The aim is to find the biaxial strain in the (110) plane at which ZnSnP2 (I-42d) has a band gap of 0.52 eV, within 0.02 eV. Each run is an LDA calculation in GPAW 26.7.0. The crystal structures were relaxed beforehand with HSE06. The available settings are 0, +1, +2 and +3 %, and no others can be run.

At +3 %, the first value is 0.22 eV. The result of the first run, taken at an end of the available settings, is too low. This leaves the settings on one side only. With +1 %, the calculation gives 0.52 eV. This result is close enough to the target, so no further run is needed.